**The pressure that gives ZrTiS4 (P-4m2) a chosen density**

The task is to find a pressure for ZrTiS4 (P-4m2). At that pressure, the density should be 4.151 g/cm³, within 0.010 g/cm³. Calculations with PBEsol in GPAW 26.7.0 answer this. The settings at which a calculation may be performed are restricted to 0, 2, 4, 6 and 8 GPa.

The search begins at 0 GPa. There the value is 3.942 g/cm³. So far the result was too low. It is known that pressure raises the density. That pointed to 4 GPa as the next setting. The run gave 4.087 g/cm³. The last two runs give a straight line. That line hits the target at roughly 5.8 GPa. So the next run is at 6 GPa. It yields 4.154 g/cm³. The target is 4.151 g/cm³, and this is within the tolerance. We stop here.